Runs with SevenNet-l3i5 in SevenNet determine the biaxial strain in the (010) plane at which Si4Ge3Sn (Pmm2) has a density of 3.91 g/cm³, within 0.01 g/cm³. Only the settings 0, +1.5, +3 and +4.5 % are available for this search.

A first run at +3 % returns 3.87 g/cm³. So far the result is too low, and stretching a crystal usually lowers its density. The next run therefore uses +1.5 % and yields 3.94 g/cm³. The settings +1.5 % and +3 % are neighbours, and the target of 3.91 g/cm³ lies between their results, but neither result falls within the tolerance. The closest is +1.5 %, with 3.94 g/cm³. A straight line between the two results reaches the target at about +2.1 %.